The target is a density of 6.6 g/cm³, with a tolerance of 0.1 g/cm³, and the candidates are 13 crystals of four elements. Their density is calculated one by one with optB88-vdW in CP2K 2026.2.

For all candidates the mean atomic mass is available in advance, as shown below.

```json
[
  {"candidate": "YVCu2Si4 (P4mm)", "mean atomic mass (u)": 47},
  {"candidate": "NbWTe2Se2 (P3m1)", "mean atomic mass (u)": 115},
  {"candidate": "SrPbAsI (R3m)", "mean atomic mass (u)": 124},
  {"candidate": "Cs2PtH3F3 (Fmm2)", "mean atomic mass (u)": 58},
  {"candidate": "Hf6GeSnC6 (R3m)", "mean atomic mass (u)": 95},
  {"candidate": "TaPtTe2Se2 (Pm)", "mean atomic mass (u)": 132},
  {"candidate": "AlBPN (P-6m2)", "mean atomic mass (u)": 21},
  {"candidate": "Ta2Mo2Si5Ge3 (Amm2)", "mean atomic mass (u)": 76},
  {"candidate": "ZnGe4PbN2 (P-6m2)", "mean atomic mass (u)": 74},
  {"candidate": "YTaCu2Si4 (P4mm)", "mean atomic mass (u)": 64},
  {"candidate": "NbRe3Se3S5 (P3m1)", "mean atomic mass (u)": 87},
  {"candidate": "CdGeSn2O4 (Cm)", "mean atomic mass (u)": 61},
  {"candidate": "Sr2NbSnO6 (P4/mmm)", "mean atomic mass (u)": 48}
]
```

Among crystals of four elements, earlier results show that those with a higher mean atomic mass mostly also have a higher density. This trend guided the choice of candidates. Starting with NbRe3Se3S5, the calculated density is 7.3 g/cm³. This is too high, so a crystal with a lower mean atomic mass is tried next: Ta2Mo2Si5Ge3, whose mean atomic mass is 76 u. It gives 8.3 g/cm³. With Ta2Mo2Si5Ge3, the result moved in the direction opposite to the one suggested by the mean atomic mass. The rule of thumb is thus only approximate, and the search proceeds. With the result too high, YVCu2Si4 is chosen next for its lower mean atomic mass of 47 u. It gives 5.1 g/cm³. By a linear estimate from the last two runs, the target lies at a mean atomic mass of about 61 u. The calculation for the nearest remaining candidate, CdGeSn2O4 with 61 u, gives 6.0 g/cm³. A linear estimate from the two most recent results places the target near a mean atomic mass of 70 u. Among the crystals left, ZnGe4PbN2, with 74 u, is closest and yields 6.6 g/cm³. This crystal therefore meets the target of 6.6 g/cm³, and no further candidates need to be examined.